The question is at which strain along [010] under uniaxial stress the band gap of AlBN2 (Cm) reaches 2.640 eV, within 0.020 eV. Calculations with PBEsol in GPAW provide the answer. Calculations are available only at 0, +1.5, +3 and +4.5 %, so the search is confined to these settings.

The search begins at 0 %, where the value is 2.188 eV.
With the first run placed at one end of the range of settings and its result too low, the remaining candidates all lay on one side, and the following run, at +3 %, gave 2.565 eV.
Since the change was in the right direction but too small, a run at +4.5 % follows, which gives 2.645 eV.
This is close enough to the target of 2.640 eV, and the search ended after three runs.
An interpolation between the calculated points places an exact value of 2.640 eV near +4.41 %.